Task: among 12 crystals that contain tellurium, find one whose bulk modulus is 43 GPa, within 2 GPa. Candidates are computed one after another. We use Stillinger-Weber in LAMMPS 22 Jul 2025. The table gives the mean nearest-neighbour distance for each candidate. These values come from earlier calculations.

```
candidate     structure  mean nearest-neighbour distance (Å)
Cd7HgTe8             Cm                                2.803
Zn4TeSe2S          Ama2                                2.442
Zn4CdTeS4           R3m                                2.398
Zn2Hg2Te2SeS       Pmm2                                2.517
CdHg4Te4S            Cm                                2.693
Cd8Te3Se4S         P3m1                                2.624
Zn7CdTeSe3S4         Pm                                2.416
Hg4Te3S            Pmm2                                2.668
Cd2TeS            I-42d                                2.613
Zn6Te3Se2S         P31m                                2.469
Cd5HgTe6           P3m1                                2.803
ZnCd3TeSe3         Amm2                                2.564
```

We limit the rule to crystals that contain tellurium. For these, earlier results show that a larger mean nearest-neighbour distance mostly means a lower bulk modulus. The next candidate is chosen accordingly.

The first calculation is for CdHg4Te4S. It yields 47 GPa.

Too high. The next candidate needs a larger mean nearest-neighbour distance. We take Cd7HgTe8, at 2.803 Å. The result is 43 GPa.

This crystal is the one we were looking for. The search ends.